Using VASP and TPSS, we sought the biaxial strain in the (100) plane at which the band gap of Ti3GeO8 (Cm) comes to 2.78 eV, with a tolerance of 0.02 eV. Structures were relaxed beforehand with PBEsol. The possible settings are -3, -1.5, 0, +1.5 and +3 %, and no others.

The run at 0 % comes first and gives 2.53 eV.

Since the value is too low and one run leaves the direction open, we test +3 % and get 2.33 eV.

A linear estimate from the last two runs puts the target at about -3.8 %, so we run the closest setting, -3 %, and get 2.77 eV.

That matches 2.78 eV within tolerance, so the search stops here, after three runs.